A screen of crystals that contain sulfur for a chosen minimum direct gap

Among 10 crystals that contain sulfur, we looked for one with a minimum direct gap of 0.938 eV, within 0.040 eV. The minimum direct gap was calculated with WC in GPAW, candidate by candidate. We did not relax the structures here. That had been done earlier with PBE.

Each candidate came with a known mean atomic mass, shown below.

```
candidate          mean atomic mass (u)
As2TeS2 (I4_1md)                     68
ZnS (P6_3mc)                         49
LiAgGeS3 (P2_1)                      47
CaZn3S4 (Amm2)                       46
Sr2Zr2S3O3 (Pmmm)                    50
CdZnS2 (P3m1)                        60
CdPbS2 (P3m1)                        96
Na5LiS6 (Amm2)                       26
BeCd2Se2S (Imm2)                     71
Cd6Te5S (Cm)                        112
```

We relied on a trend seen in crystals that contain sulfur. Where the mean atomic mass was higher, the minimum direct gap was mostly smaller. The next candidate was picked on that basis. First came Cd6Te5S. Its minimum direct gap was 0.343 eV. The value fell short, so we moved to a lower mean atomic mass. BeCd2Se2S, at 71 u, gave 0.916 eV. This was the one. It met the target of 0.938 eV, and the search ended after two runs.